The task is to find one of 11 crystals of space group P3m1 that contain sulfur whose Young's modulus is 43.31 GPa, within 1.00 GPa. The Young's modulus is obtained from calculations with PET-OMat-S+D3(BJ) in UPET 0.3.1, made for a single candidate at a time.

Previous calculations have already established the volume per atom of the candidates, and these values are listed here.

```
candidate	volume per atom (Å³)
Sn3Se5S	25.073
Ge2Sn2SeS7	21.641
Zn6Te2Se3S	23.944
ZrHfSnS6	21.980
In4SeS3	27.118
Cd2TeS	29.757
MgZn2CdSe2S2	23.213
Sn4SeS7	23.062
Hg2TeS	30.510
Ga4Se3S	23.752
Zn3CdSe2S2	22.396
```

Earlier results for crystals of space group P3m1 that contain sulfur show that those with a larger volume per atom mostly have a lower Young's modulus. This guides the choice among the candidates. The first candidate is Sn4SeS7, whose Young's modulus comes out as 56.05 GPa. As the last result is too high, we move to Sn3Se5S, whose volume per atom is larger at 25.073 Å³, and obtain 42.99 GPa. This meets the target 43.31 GPa within the tolerance, and the search among the crystals concludes after two runs.